**Which of the crystals of space group P-31m has the density we need**

To find which of 11 crystals of space group P-31m has a density within 0.1 g/cm³ of 5.5 g/cm³, I calculated the candidates in turn with PBEsol, using GPAW 26.7.0.

The table below gives the mean atomic mass of each candidate, known before the search.

```
candidate    mean atomic mass (u)
SrSb2O6                      47.5
Zr10AlIn6Sn                  97.0
Zr10ZnCdPb6                 129.6
CaCo2O6                      28.2
CaW2O6                       56.0
SrPbSb4O12                   54.1
PbAs2O6                      50.3
BaW2O6                       66.8
MgW2O6                       54.2
CaRh2O6                      38.0
SrW2O6                       61.3
```

The choice was guided by earlier results on crystals of space group P-31m: those with a higher mean atomic mass mostly also have a higher density.

1. I started with PbAs2O6, whose density came out at 6.5 g/cm³.
2. That was too high. I tried CaRh2O6 next, with a mean atomic mass of 38.0 u, which is lower, and found 5.1 g/cm³.
3. Following a straight line through the last two results, the target lies at a mean atomic mass of about 41.5 u. The nearest crystal left is SrSb2O6 (47.5 u), and its result was 5.5 g/cm³.

That makes this the crystal I was after, matching 5.5 g/cm³ closely enough.